In this example, the question is which of 11 crystals that contain sulfur has a minimum direct gap of 1.524 eV, within 0.100 eV. We calculate the minimum direct gap for one candidate at a time, using PBEsol in VASP. Before we start, let's look at the formation energy of each candidate, as found in earlier calculations.

```
candidate     structure  formation energy (eV/atom)
Ge2Se3S              C2                     -0.2481
GePbSeS          Pmn2_1                     -0.3751
MgIn2Se2S2           C2                     -0.7553
NaTlSb2S4          C2/m                     -0.5143
Ta2Nb4S15            Cm                     -0.7390
MgZnS2              R3m                     -1.0953
Cs2MgS2O6          R-3m                     -1.9170
Mg5SeS4            Imm2                     -1.3698
Sc2GeSnSb2S8       C222                     -0.7982
NaPt2S3            R-3m                     -0.6413
Bi2SCl2O          P-4m2                     -0.8077
```

For crystals that contain sulfur, earlier results show a common pattern: when the formation energy is higher, the minimum direct gap is mostly smaller. Let's use that to pick candidates. We begin with NaPt2S3. Its calculated minimum direct gap is 1.013 eV. This is too low, so a crystal with a lower formation energy is taken next: Bi2SCl2O, with -0.8077 eV/atom. It gives 1.477 eV. This crystal matches the target, which ends the search after two runs.